The task for MgTe (R3m) is to find the share of Mg replaced by Cd that brings its density to 4.4 g/cm³, within 0.2 g/cm³, using HSE06 calculations in the unnamed code. Of all possible settings, only 0, 16.7, 66.7, 83.3 and 100 % can be used in a run.

A first run is made at 66.7 % and gives 5.0 g/cm³. That is too high, and one run does not show which way to move, so a second run goes at 0 %. It gives 3.7 g/cm³.

A straight line through the last two runs reaches the target near 36 %. The nearest available setting is 16.7 %, which gives 4.1 g/cm³. Between the neighbouring settings 16.7 % and 66.7 % the result passes 4.4 g/cm³, but neither run lands within tolerance. Best available is 16.7 % (4.1 g/cm³). Interpolating linearly gives about 33 %.